## Setting the density of HfPtS4 (P2/m) by biaxial strain in the (001) plane

We need the biaxial strain in the (001) plane that brings the density of HfPtS4 (P2/m) to 6.85 g/cm³, within 0.01 g/cm³. Runs are made with optB88-vdW in SIESTA. We can run at -0.8, 0, +0.8 and +1.6 % and at no other setting.

First run, at 0 %: 6.77 g/cm³. Current result: too low. From physics, stretching a crystal usually lowers its density. So the search moves to -0.8 %. Result: 6.85 g/cm³. The result is close enough to 6.85 g/cm³. The search ends here, after two runs.